Using optB88-vdW in SIESTA 5.4.2, we work through 9 crystals of space group C2/m, one at a time, in search of an effective electron mass of 2.13 mₑ within 0.07 mₑ. For each candidate, the minimum direct gap is already known from earlier calculations:

| candidate | minimum direct gap (eV) |
|---|---|
| Sr2HfPbO6 | 1.60 |
| InCu7O4 | 0.78 |
| ZnCd2Cl6 | 3.76 |
| K2BrCl | 4.62 |
| Sr2ZrHfO6 | 3.83 |
| TiO2 | 2.93 |
| Sr2HfSnO6 | 3.58 |
| ZrO2 | 4.47 |
| HfO2 | 5.05 |

Among crystals of space group C2/m, a larger minimum direct gap mostly goes with a larger effective electron mass, according to earlier results. The search uses this to pick the next candidate.

Our first calculation, for Sr2HfPbO6, gives an effective electron mass of 0.37 mₑ.

We continue with K2BrCl, whose minimum direct gap is larger at 4.62 eV, because the last result is too low. This yields 0.40 mₑ.

This is too low, so we turn to a crystal with a larger minimum direct gap: HfO2, with 5.05 eV, which gives 2.20 mₑ.

With this value within the tolerance, the search has found its crystal after three runs.